Finding a target minimum direct gap among films that contain germanium

I want to find which of 16 films that contain germanium has a minimum direct gap of 4.3 eV, within 0.1 eV. I calculate the minimum direct gap for one candidate at a time with r2SCAN in the unnamed plane-wave code.

Earlier calculations give the following mean nearest-neighbour distances for the candidates:

| candidate | crystal structure | film | mean nearest-neighbour distance (Å) |
|---|---|---|---|
| Cu2GeSe2S(100) | Cmc2_1 | 11.5 Å | 2.2781 |
| ZnGeO3(100) | Pnma | 5.1 Å | 1.8479 |
| MgGeN2(11-20) | P3m1 | 6.4 Å | 1.8428 |
| Ag2GeO3(100) | Pmmn | 6.1 Å | 1.8775 |
| Mg2Ge(110) | antifluorite | 13.5 Å | 2.7228 |
| GeSn3C2(11-20) | P3m1 | 7.6 Å | 2.2263 |
| Al8SiGeC4(11-20) | – | 7 Å, Ge at the surface | 2.0307 |
| TiNiGe(110) | half-Heusler | 11.9 Å | 2.3845 |
| ZrGeO4(010) | Cmmm | 6.7 Å | 1.8993 |
| Zr2Ge4SeO11(10-11) | – | 12 Å, Se at the surface | 1.8980 |
| In2Ge2O7(110) | C2/m | 5.2 Å | 1.8157 |
| GeO2(0001) | P3_221 | 15.2 Å | 1.7363 |
| TiGeO4(010) | Cmmm | 6.4 Å | 1.8389 |
| Zn2GeSnAs4(100) | I-4 | 5.7 Å | 2.4319 |
| BaAlGeF(101) | P4/nmm | 3.9 Å | 2.5201 |
| GeSnSeS(11-20) | R3m | 8.0 Å | 2.5455 |

I go by a trend among films that contain germanium: a larger mean nearest-neighbour distance usually comes with a smaller minimum direct gap.

1. The first candidate is In2Ge2O7(110), and its minimum direct gap comes out as 2.5 eV.
2. The result is below the target, so I picked GeO2(0001), with a smaller mean nearest-neighbour distance of 1.7363 Å. Result: 4.3 eV.

Good enough: this crystal meets the target, and it took two runs.